# Which of the crystals of two elements reaches a given minimum direct gap

Among 13 crystals of two elements, the search looks for one with a minimum direct gap of 5.97 eV (within 0.20 eV). Each candidate is calculated separately with RPBE in Quantum ESPRESSO. Before these calculations, all structures were relaxed with a different method, PBEsol. Each candidate's mean atomic mass was available from the start and is listed below.

| candidate | structure | mean atomic mass (u) |
|---|---|---|
| CsF | rock salt | 76 |
| WSe3 | P4/mbm | 105 |
| ZrO2 | Pbcn | 41 |
| SiO2 | P6_222 | 20 |
| ZrO2 | P4_2/nmc | 41 |
| ZnSe | P6_3mc | 72 |
| SiO2 | P3_121 | 20 |
| SiGe | Imm2 | 50 |
| ZnS | P6_3mc | 49 |
| CdSe | zinc blende | 96 |
| Al2O3 | Pbcn | 20 |
| HfO2 | rutile | 70 |
| Si4Ge | R3m | 37 |

Among crystals of two elements, earlier results suggest that the minimum direct gap mostly falls as the mean atomic mass rises. The search uses this to choose the next candidate. First, ZnSe is calculated. Its minimum direct gap is 1.54 eV. To bring the result up, the search picks a crystal with a lower mean atomic mass: SiO2 (P6_222) (20 u). It gives 6.09 eV. This crystal meets the target of 5.97 eV, which ends the search.